# Finding the right biaxial strain in its plane for a chosen band gap in GeSb2Te3Se (single layer)

The goal is a band gap of 0.23 eV for GeSb2Te3Se (single layer), give or take 0.01 eV. The question is what biaxial strain in its plane gets there. We use PBE calculations in GPAW 26.7.0 to find out. The structures themselves were not relaxed here. That was done before, with PBEsol. Runs were possible at a fixed set of settings only. These were -0.5, 0, +0.5 and +1 %.

The search begins at 0 %, with a result of 0.28 eV. That is too high. One run does not show which way to go, so we try +0.5 %. It gives 0.23 eV. That meets the target of 0.23 eV, so the search is over.